## Effective hole mass among crystals that contain silicon

Question: which of 16 crystals that contain silicon has an effective hole mass of 1.8 mₑ, within 0.1 mₑ? The effective hole mass is calculated with r2SCAN in VASP, one candidate at a time. A relaxation with PBE preceded these calculations.

We start from known values. Earlier calculations give the following band gap for the candidates:

```
candidate              band gap (eV)
ZrTiSiSnO8 (P-1)               2.019
SiSn3O8 (R-3)                  1.601
Hf4TiSiGeSnO16 (Pmmm)          2.098
Si9Ge (R3m)                    0.766
Si2Ge3Sn (Imm2)                0.491
Si3CO8 (C2/m)                  3.648
LuScSi2O7 (C2)                 5.234
Si2Ge3Sn (I-4m2)               0.413
Si4GeC5 (Cm)                   1.760
ZrHfSiGeO8 (I-4m2)             5.239
Si14GeSn (Amm2)                0.622
ZrHfSiGeO8 (I-4)               4.607
Hf2Si3C5 (R3m)                 1.034
SiGe7Sn2C10 (C2)               1.682
Zr2TiSiO8 (I-4m2)              3.959
Ti3Pt3SiGe2 (C222)             1.076
```

Earlier results for crystals that contain silicon show a trend. Those with a larger band gap mostly have a larger effective hole mass. This guides the choice.

First candidate: Ti3Pt3SiGe2, giving 0.6 mₑ. The last result is too low. So a crystal with a larger band gap is next: Hf4TiSiGeSnO16, with 2.098 eV. It gives 1.9 mₑ. That is close enough to 1.8 mₑ. This crystal is the answer.